The goal is to find, among 8 films with (100) faces, one with an ionisation energy of 3.0 eV ± 0.2 eV. Each candidate is calculated with r2SCAN in VASP. The band gap of each candidate is known from earlier calculations:

\begin{tabular}{lrrr}
\hline
candidate & crystal structure & film & band gap (eV) \\
\hline
Ga2O3(100) & C2/m & 6.0 Å & 2.858 \\
Al2GaSb2As(100) & Imm2 & 6.4 Å & 0.426 \\
AlGa2N3(100) & Cmc2\_1 & 9.5 Å & 2.657 \\
AlIn2SbAs2(100) & Imm2 & 4.3 Å & 1.624 \\
Al2O3(100) & C2/m & 17.4 Å & 5.233 \\
KMgBi(100) & P4/nmm & 4.9 Å & 1.081 \\
Ga2AsN(100) & Pmn2\_1 & 7.1 Å & 1.571 \\
Ca4P2O(100) & I4/mmm & 11.3 Å & 0.432 \\
\hline
\end{tabular}

In earlier results for films with (100) faces, the ionisation energy is mostly higher where the band gap is larger. The search relies on this within these crystals.

Starting with Al2O3(100), we obtain an ionisation energy of 7.1 eV. The result is above the target. We move to a smaller band gap and try KMgBi(100) (1.081 eV), which gives 3.1 eV. KMgBi(100) meets the target of 3.0 eV with 3.1 eV, after two runs.